The task was to determine at which biaxial strain in the (001) plane Ti4Co5Pt (P4/mmm) has a density of states near the Fermi level of 1.011 states/eV per atom to within 0.010 states/eV per atom. I answered it with PBE runs in FLEUR MaX-R8.1. I can only run calculations at the following settings: 0, +1, +2 and +3 %.

I began with a run at +3 %, which gave 1.052 states/eV per atom.

Because the first result was too high at the extreme setting, only one side of the range is left to search. I took +2 % next and obtained 0.988 states/eV per atom.

I found no setting that gives 1.011 states/eV per atom within the tolerance. The settings +2 % and +3 % are adjacent, and their results lie on either side of the target without reaching it. Of the two, +2 % comes closest with 0.988 states/eV per atom. Interpolating linearly, the target would be reached at about +2.4 %.